The aim is to identify, among 13 crystals of space group Pnma, a crystal whose maximum zone-centre phonon frequency without LO shift is 357.3 cm⁻¹ within 8.0 cm⁻¹. Candidates are calculated sequentially with PET-OMAD-S, using UPET. Earlier calculations give the following values of volume per atom for the candidates.

| candidate | volume per atom (Å³) |
|---|---|
| NiGe | 13.1 |
| MgAgN | 13.0 |
| MoP | 14.2 |
| Sc2PbTe4 | 29.5 |
| HfPdSi | 15.8 |
| Sr2Ge | 32.3 |
| ZrMoSi | 16.5 |
| HfWSi | 16.2 |
| PtWSi | 14.3 |
| SrCaSi | 29.2 |
| LiMgP | 17.9 |
| NiSi | 11.8 |
| PbCl2 | 25.6 |

Within crystals of space group Pnma, earlier results associate a larger volume per atom mostly with a lower maximum zone-centre phonon frequency without LO shift, which guides the choice.

The search begins with NiSi, which gives 409.2 cm⁻¹. Since the value exceeds the target, the search moves to a larger volume per atom and takes HfPdSi (15.8 Å³). Its result is 359.0 cm⁻¹. The result agrees with the target of 357.3 cm⁻¹ within the tolerance, and this crystal is therefore the one that was sought.